**Screening crystals that contain tin for a chosen maximum atomic spin moment**

This section records a search among 10 crystals that contain tin for one with a maximum atomic spin moment of 2.14 μB, within 0.10 μB. Each candidate was calculated in turn with r2SCAN in VASP.

The table below lists the mean nearest-neighbour distance of each candidate, taken from earlier calculations.

| candidate | structure | mean nearest-neighbour distance (Å) |
|---|---|---|
| CoCu2SnS4 | Fmm2 | 2.30 |
| InCuSn2O6 | Amm2 | 2.02 |
| NiCu2SnS4 | I-4 | 2.28 |
| CoAu2Sn | Heusler | 2.84 |
| CoNi6Sn | P4/mmm | 2.49 |
| Sr2RuSnO6 | I4/m | 2.12 |
| FeSnPb | Ima2 | 2.83 |
| InNi3Cu3Sn | Pmm2 | 2.43 |
| ZnCuSn2O6 | R3 | 2.02 |
| MnAuSn | half-Heusler | 2.75 |

Among crystals that contain tin, earlier results show that those with a larger mean nearest-neighbour distance mostly have a larger maximum atomic spin moment. I used this to guide the choice.

A first run for InCuSn2O6 gives 0.09 μB.

Too low, so I looked for a larger mean nearest-neighbour distance and took InNi3Cu3Sn (2.43 Å). The result is 0.42 μB.

The result lies below the target, so the next candidate was CoAu2Sn, with a larger mean nearest-neighbour distance of 2.84 Å. Its result is 2.08 μB.

This is the crystal sought, with a value that matches 2.14 μB within the tolerance.